**A wanted density of states near the Fermi level for ZrHfN2 (P-6m2): finding the right thickness of a film with (11-20) faces**

A value of the thickness of a film with (11-20) faces is looked for at which the density of states near the Fermi level of ZrHfN2 (P-6m2) lies within 0.007 states/eV per atom of 0.598 states/eV per atom. The calculations are done in GPAW 26.7.0 with LDA. For this question, the settings at which runs can be carried out are 4.7, 6.2, 7.8 and 9.4 Å, and no others.

First, the calculation is run at 9.4 Å, giving 0.504 states/eV per atom. The first run was made at an end of the range, and the value obtained was too low. Only the settings on one side therefore remain, so 6.2 Å is tried next. It gives 0.600 states/eV per atom. This meets the target: at 6.2 Å, a value of 0.600 states/eV per atom is obtained.